We look for a crystal with a defect formation energy of 5.2 eV, within 0.1 eV, among 11 oxygen vacancies. Each candidate is calculated separately with PBE+D3(BJ), using the unnamed plane-wave code. The table below gives the outward shift of the neighbours of each candidate, taken from earlier calculations.

```
candidate  crystal structure                                                                defect  mean outward shift of neighbours (Å)
CuSn3O4                 Pmm2                   O vacancy (next to 2 Cu and 2 Sn), cell of 31 atoms                                 -0.04
NbI2O                     C2                                           O vacancy, cell of 31 atoms                                  0.20
SnO                   P4/nmm  O vacancy, +0.5% biaxial strain in the (001) plane, cell of 31 atoms                                 -0.04
SnPbO3                  Cmcm                             O vacancy (site 2 of 2), cell of 29 atoms                                  0.00
NbWO4                  P-6m2                             O vacancy (next to 3 W), cell of 23 atoms                                 -0.01
MgSnO2                    Pm                             O vacancy (site 4 of 6), cell of 23 atoms                                  0.03
NiO2                   P-3m1                                           O vacancy, cell of 26 atoms                                 -0.01
Te6Br2O11               Cmcm                             O vacancy (site 1 of 4), cell of 37 atoms                                 -0.15
Bi2SeO5                 Aem2                             O vacancy (site 4 of 6), cell of 31 atoms                                 -0.17
ZnSn3O4                 Pmm2                            O vacancy (next to 4 Sn), cell of 31 atoms                                 -0.06
MgSn5O6                   Cm                             O vacancy (site 2 of 3), cell of 35 atoms                                 -0.03
```

Among oxygen vacancies, a larger outward shift of the neighbours has mostly gone together with a higher defect formation energy in earlier results, and the search uses this as a guide.

The first calculation, for the O vacancy in CuSn3O4, yields a defect formation energy of 2.2 eV. The result lies below the target, so the next choice is the O vacancy in NbI2O, with a larger outward shift of the neighbours of 0.20 Å. This gives 5.2 eV. Its result matches the target of 5.2 eV within the tolerance, so the search stops after two runs with this crystal.